Question: at which biaxial strain in the (001) plane does the volume per atom of CaV4CuO12 (P-1) reach 13.77 Å³, within 0.03 Å³? We answer this with PBE calculations in VASP. Runs are only possible at -1.5, -0.75, 0, +0.75 and +1.5 %.

At 0 %, the first calculation gives 13.95 Å³. The search stands at a value that is too high. It is known that stretching a crystal usually gives it more volume. Following that, the next setting is -1.5 %. It gives 13.62 Å³. Drawing a straight line through the last two results gives about -0.82 %. The next run is at -0.75 %, the nearest option. The result is 13.78 Å³. That is close enough to 13.77 Å³. We stop after three runs.

This table gathers all runs described so far. Each row is one run, in order.

```
strain (%),volume per atom (Å³)
0,13.95
-1.5,13.62
-0.75,13.78
```